At what pressure does the band gap of K2CuBiBr6 (Fm-3m) come to 1.77 eV, within 0.01 eV? To answer this, we carried out GLLB-SC calculations with GPAW. All structures were taken from an earlier relaxation with PBE. Only the settings 0, 1, 2 and 4 GPa are accessible in these calculations.

We started at 0 GPa, which gives 1.88 eV. Because the first run was made at an extreme setting and its value came out too high, the search can move in one direction only. With 1 GPa, the result is 1.81 eV. Fitting a straight line to the last two points gives an estimate of about 1.6 GPa. The next run is at the nearest available setting, 2 GPa, and gives 1.75 eV. The search ends without a setting that satisfies the tolerance. Although the target of 1.77 eV falls between the results at 1 GPa and 2 GPa, both miss it by more than the tolerance. The nearer result is that of 2 GPa, at 1.75 eV, and interpolating linearly gives about 1.7 GPa.